This section shows how the biaxial strain in the (001) plane needed for a volume per atom of 29.651 Å³ in Cd2Hg2Te2SeS (Pmm2) can be found by calculation. We accept a deviation of 0.020 Å³ and use LDA in VASP. The calculations can be carried out only at the following settings: -1, -0.5, 0, +0.5 and +1 %.

We begin at 0 % and obtain 29.581 Å³. The value so far is too low. We know that stretching a crystal usually gives it more volume, so the next setting to try is +1 %. It gives 29.726 Å³. The last two runs define a straight line, which crosses the target at approximately +0.48 %. At the nearest available setting, +0.5 %, we obtain 29.656 Å³. This is within the tolerance of the target, so the search ends here after three runs.